We searched 15 aluminium-doped crystals for one with a maximum gap near the Fermi level of 3.686 eV (within 0.100 eV). Candidates were calculated one after another with PBEsol in VASP.

Each candidate's distance to the site's neighbours had been calculated earlier. These values are given below.

```
candidate,crystal structure,defect,mean distance to neighbours (Å)
Mg4ZnCdO6,P-3m1,"Al-doped, cell of 48 atoms",1.9875
La3BePS4,P-43m,"Al-doped, cell of 36 atoms",2.2164
Mg3AsP,Pmm2,"Al-doped, cell of 30 atoms",2.4935
Zn4GeSnO8,F-43m,"Al-doped, cell of 28 atoms",1.9470
CaZnF4,Cmmm,"Al-doped, cell of 24 atoms",1.8454
ZrZnO3,R3c,"Al-doped, cell of 40 atoms",1.8764
HfSiSn2O8,Cmm2,"Al-doped, cell of 48 atoms",1.9717
CdPbSe2,P6_3mc,"Al-doped, cell of 32 atoms",2.4233
Li2TiGeO5,P4/nmm,"Al-doped, cell of 36 atoms",1.7645
Si3Ge3N8,P3,"Al-doped, cell of 28 atoms",1.8509
Mg2Cd3Te5,R3m,"Al-doped, cell of 30 atoms",2.7040
GeC3O8,C2,"Al-doped, cell of 24 atoms",1.7401
ZnCdSn2O6,R3,"Al-doped, cell of 40 atoms",1.9476
Si3Ge2SnN8,Pm,"Al-doped, cell of 28 atoms",1.8657
GeSnO4,P-42_1m,"Al-doped, cell of 24 atoms",1.9353
```

Earlier results had shown that, for aluminium-doped crystals, the distance to the site's neighbours and maximum gap near the Fermi level mostly move in opposite directions, a larger distance to the site's neighbours going with a smaller maximum gap near the Fermi level. This informed the choice.

We started with Al-doped ZnCdSn2O6, which gave 1.312 eV. The result fell short of the target, so we went to Al-doped GeC3O8, whose distance to the site's neighbours of 1.7401 Å is smaller. It gave 4.180 eV. The last two results, on a straight line, pointed to a distance to the site's neighbours of about 1.7758 Å. Among those left, Al-doped Li2TiGeO5 (1.7645 Å) was nearest. Its result was 3.690 eV. This crystal met 3.686 eV, which ended the search after three runs.